**Matching a wanted density within crystals of space group P3m1 that contain nitrogen**

We search 10 crystals of space group P3m1 that contain nitrogen for a density of 6.03 g/cm³, within 0.10 g/cm³, running LDA in CP2K on a single candidate at each step. The mean atomic mass of each candidate is already known and appears in the table below.

```
candidate   mean atomic mass (u)
Ga3InAs2N2                  62.7
Al3Sb2N                     56.4
ScAl2GaN4                   28.1
Sc2BN3                      23.8
GaIn3N4                     58.8
YAl3N4                      28.2
MgSnN2                      42.8
Sb4IN                      104.7
Ga8Sb3As4N                  77.3
GaBPN                       31.4
```

Among crystals of space group P3m1 that contain nitrogen, a higher mean atomic mass mostly goes with a higher density, according to earlier results. The search uses this to choose among the candidates. First, we calculate MgSnN2 and obtain 5.19 g/cm³. To bring the result up toward the target, we choose a higher mean atomic mass: Ga3InAs2N2 with 62.7 u, giving 6.02 g/cm³. This meets the target of 6.03 g/cm³, and the search stops after two runs.